# Selection by elastic constant C13 among crystals of four elements

From a set of 11 crystals of four elements, a crystal with an elastic constant C13 of 76 GPa, within 3 GPa, is to be found by successive vdW-DF-cx calculations with SIESTA.

The mean nearest-neighbour distance of each candidate, as known from earlier calculations, is listed in the following table.

| candidate | mean nearest-neighbour distance (Å) |
|---|---|
| ZnAg2SnS4 (I-42m) | 2.42 |
| YPbPTe (P4/mmm) | 3.04 |
| CdHgSeS (P3m1) | 2.56 |
| TiZnCu2S4 (I-42m) | 2.29 |
| TiPbSO2 (P4/mmm) | 2.23 |
| CdSn2Se2S (P3m1) | 2.88 |
| KNaAl2Te4 (I422) | 2.88 |
| YPbPS (P4/mmm) | 2.89 |
| In2CdSiAs4 (I-42m) | 2.50 |
| KLaSn2O6 (P4/mmm) | 2.21 |
| Sc2AlGaN4 (P4/mmm) | 2.14 |

Among crystals of four elements, a lower elastic constant C13 has mostly been found together with a larger mean nearest-neighbour distance in earlier work. The selection is guided accordingly. A value of 12 GPa is obtained for YPbPTe, the first candidate. Since this result is too low, a crystal with a smaller mean nearest-neighbour distance is selected next: ZnAg2SnS4, with 2.42 Å, which gives 58 GPa. Taking a straight line through the preceding two results, a mean nearest-neighbour distance near 2.18 Å is predicted. Among the remaining crystals, KLaSn2O6 (2.21 Å) is nearest and yields 83 GPa. From a straight line through the two most recent results, a mean nearest-neighbour distance of about 2.27 Å is expected to meet the target. TiZnCu2S4 (2.29 Å) comes closest among those left and gives 77 GPa. This result is within the tolerance, so this crystal was identified as the one sought.